# C-axis Drude plasma energy of AlCo (CsCl type) as a function of strain along [001] under uniaxial stress

Using VASP 6.6.1 with optB86b-vdW, we search for the strain along [001] under uniaxial stress that brings the c-axis Drude plasma energy of AlCo (CsCl type) to 3.987 eV within 0.010 eV. The accessible settings are restricted to -2, -1, +1 and +2 %.

We begin at +2 % and obtain 4.271 eV.

The first run, at an extreme setting, gave a value too high, so only settings on one side remain. +1 % is next and gives 4.120 eV.

Moving further in the same direction, to -1 %, yields 3.993 eV.

This is within tolerance, and the search ends.